Candidates come from a set of 9 crystals of four elements, and MACE-MPA-0 calculations in MACE 0.3.16 give the maximum zone-centre phonon frequency without LO shift of each in turn until one reaches 736.7 cm⁻¹, within 20.0 cm⁻¹. We already know the mean atomic mass of each candidate. The values follow.

| candidate | mean atomic mass (u) |
|---|---|
| ScAl2InO6 (P-3m1) | 30.97 |
| HfSiGe2O6 (P4/mmm) | 44.78 |
| SrTi2SnS6 (P4/mmm) | 49.44 |
| NiPtSiGe (Pm) | 88.62 |
| CoNi5Ir2Si8 (Pm) | 60.09 |
| CaLiNiP2 (I-4m2) | 33.53 |
| Pb6TeSe4S (P-6m2) | 143.23 |
| Mn2CoCuSb2 (P-4m2) | 79.31 |
| K2NbAuO4 (P-6m2) | 54.01 |

For crystals of four elements, earlier results indicate that the mean atomic mass and the maximum zone-centre phonon frequency without LO shift mostly move in opposite directions. The search therefore picks candidates by their mean atomic mass. The search begins with CoNi5Ir2Si8. Its maximum zone-centre phonon frequency without LO shift comes out at 396.5 cm⁻¹. To bring the result up toward the target, we choose a lower mean atomic mass: CaLiNiP2 with 33.53 u, giving 460.1 cm⁻¹. The result lies below the target. We move to a lower mean atomic mass and take ScAl2InO6 (30.97 u), which yields 738.0 cm⁻¹. With 738.0 cm⁻¹, ScAl2InO6 falls within the tolerance, and the search stops after three runs.